Suppose we need a crystal with a mean nearest-neighbour distance of 1.745 Å, within 0.030 Å, from a set of 12 crystals of four elements. Calculations with MACE-MPA-0+D3(BJ) in MACE 0.3.16 are done for one candidate after another. The candidates and their known mean atomic mass are these:

| candidate | structure | mean atomic mass (u) |
|---|---|---|
| W2MoSeS5 | Cm | 78 |
| ScAl2Ga3N6 | P31m | 33 |
| WMoSeS3 | Cm | 76 |
| Si2GeSnO8 | P1 | 31 |
| Ba2SrTi3O9 | P4/mmm | 43 |
| Mg2ZnCd2S5 | Imm2 | 50 |
| ScAlInN3 | P2_1/m | 38 |
| Y2Sc3GaN6 | Cm | 39 |
| AlInCdO4 | R3m | 45 |
| ZrHf3Se2S6 | Cm | 81 |
| Mg2ZnBe2O5 | Imm2 | 21 |
| Ca2InSbO6 | P4/mmm | 41 |

Earlier results for crystals of four elements show that those with a higher mean atomic mass mostly have a larger mean nearest-neighbour distance. This guides the choice of the next candidate. The first candidate is Y2Sc3GaN6, and its mean nearest-neighbour distance comes out as 2.210 Å. This is too high, so we turn to a crystal with a lower mean atomic mass: Mg2ZnBe2O5, with 21 u. It gives 1.764 Å. This crystal is the one we were looking for, found after two runs.